**Search over thickness of a film with (10-10) faces for a set mean nearest-neighbour distance in InP (wurtzite)**

At what thickness of a film with (10-10) faces does the mean nearest-neighbour distance of InP (wurtzite) reach 2.5166 Å, within 0.0020 Å? Calculations with PBE in VASP answer this. The choice of setting is limited to 3.6, 7.3, 10.9 and 14.6 Å.

The first run, at 10.9 Å, gives 2.5368 Å.
The value lies above the target. A second point is needed. At 3.6 Å, the result is 2.5164 Å.
The search ends here, after two runs. The result is within the tolerance.